How we set the lattice parameter a of Sr2HfTiO6 (P4/mmm) by changing the pressure

What we set out to find was the pressure that brought the lattice parameter a of Sr2HfTiO6 (P4/mmm) to 5.58 Å within 0.01 Å, using PBEsol calculations in GPAW 26.7.0. Only the settings 0, 4, 8 and 12 GPa are admissible for the calculations.

We started at 0 GPa and got 5.65 Å. At this point the value was too high. We knew that pressure usually shortens the lattice parameters, so we moved to 4 GPa, which gave 5.61 Å. From the last two runs, a linear estimate gave about 7.0 GPa. We could not run exactly there, so we took 8 GPa and got 5.58 Å. That was within the tolerance, so we stopped there.